We look for a crystal among 8 crystals with the rock-salt structure with a band gap of 5.827 eV. A deviation of up to 0.100 eV is accepted. Each candidate is calculated separately with VASP at the LAK level. Before these calculations, all structures had been relaxed with r2SCAN.

Known values of mean atomic mass for the candidates:

```
candidate  mean atomic mass (u)
LaN                        76.5
ScN                        29.5
GaSb                       95.7
InSb                      118.3
SrSe                       83.3
AlN                        20.5
LaAs                      106.9
YN                         51.5
```

For crystals with the rock-salt structure, earlier results link mean atomic mass and band gap. As the mean atomic mass rises, the band gap usually falls. The choice follows that link.

We start with ScN. The result is 0.552 eV. Since the value is too low, we look for a lower mean atomic mass. AlN has 20.5 u. It gives 5.838 eV. This is the crystal the search was after. It took two runs to find it.